Which biaxial strain in its plane brings the mean nearest-neighbour distance of SnS2 (single layer) to a set value

The task is to find the biaxial strain in its plane at which the mean nearest-neighbour distance of SnS2 (single layer) reaches 2.5577 Å, within 0.0030 Å. We answer it with LDA calculations in GPAW 26.7.0. Calculations are available only at 0, +1.5, +3 and +4.5 %, so the answer has to be chosen from among these settings.

The search opens with a run at +1.5 %, which gives 2.5633 Å.

We know that stretching a crystal usually moves its atoms apart. With the value so far too high, this tells us to continue with 0 %, and that run yields 2.5489 Å. The target of 2.5577 Å lies between the results for 0 % and +1.5 %, which are neighbouring settings, yet neither result is within the tolerance. The closer of the two is +1.5 %, with 2.5633 Å, and a straight line between the two results reaches the target at about +0.9 %.